**Screening crystals of space group Immm that contain oxygen for a target band gap**

The question was which of 8 crystals of space group Immm that contain oxygen had a band gap of 2.8 eV, within 0.1 eV. The band gap was calculated for one candidate at a time with mBJ in VASP. Before these calculations, all structures had been relaxed with PBE. Each candidate's mean atomic mass had been known before the search and is given here.

```
candidate	mean atomic mass (u)
Hf2SiGeO8	48.81
La3Si2N3O4	48.24
La3Ti2N3O4	51.54
Mg2ZnO3	27.00
SiGe3O8	31.16
Mg2HgO3	49.53
SiGeSn2O8	38.84
La3Ge2N3O4	55.67
```

In earlier results for crystals of space group Immm that contain oxygen, those with a higher mean atomic mass tended to have a smaller band gap. Candidates were chosen with this in mind.

The calculation for La3Ti2N3O4, the starting candidate, gave 1.7 eV. The result was too low, so a crystal with a lower mean atomic mass was taken next: SiGeSn2O8, whose mean atomic mass is 38.84 u. It gave 2.8 eV. As this crystal met the target of 2.8 eV, it was taken as the result of the search.